**Choosing the biaxial strain in the (001) plane for Co7Ni (Pmm2) to reach a set strain normal to the plane**

Which biaxial strain in the (001) plane gives Co7Ni (Pmm2) a strain normal to the plane of -0.6 %, within 0.1 %? To find out, we ran MEAM calculations in LAMMPS at several settings. The calculations are restricted to the following settings: -1.5, -0.75, +0.75 and +1.5 %.

The initial setting is +1.5 %, and it gives -1.2 %. Because a crystal that is stretched in a plane usually gets thinner across it, a result that is too low tells us which side of the range to try next. We therefore choose +0.75 % and obtain -0.6 %. The search is therefore complete after two runs.